**Screening crystals that contain bromine for a set elastic constant C12**

Which of 9 crystals that contain bromine has an elastic constant C12 of 35 GPa, within 2 GPa? We calculate the elastic constant C12 of one candidate at a time with PET-OMAD-S+D3(BJ) in UPET 0.3.1. Each candidate's mean nearest-neighbour distance comes from earlier calculations and appears in the table below.

| candidate | mean nearest-neighbour distance (Å) |
|---|---|
| Ca2BrCl3 (P-6m2) | 2.64 |
| SrCaAsBr (P4/mmm) | 2.99 |
| SrCaPBr (P4/mmm) | 2.94 |
| Cs2Sn2Br3Cl3 (P4mm) | 2.98 |
| CuBr (zinc blende) | 2.39 |
| Zn2BrN (P3m1) | 2.06 |
| Mg4AsBr5 (P-62m) | 2.59 |
| Rb2GeSnBr6 (P4/mmm) | 2.94 |
| LiBr (rock salt) | 2.65 |

The search draws on a trend in earlier results for crystals that contain bromine. Those with a larger mean nearest-neighbour distance mostly show a lower elastic constant C12.

First up is CuBr, yielding 58 GPa. That is too high, so we pick a crystal with a larger mean nearest-neighbour distance: LiBr, with 2.65 Å. It gives 15 GPa. A straight line through the last two results puts the target at a mean nearest-neighbour distance of about 2.53 Å. Of the remaining candidates, Mg4AsBr5 comes nearest with 2.59 Å, and it gives 38 GPa. The last two results, joined by a straight line, suggest a mean nearest-neighbour distance of about 2.60 Å. Among those left, Ca2BrCl3 (2.64 Å) fits best. Its result is 34 GPa. That matches the target of 35 GPa, and the search ends after four runs.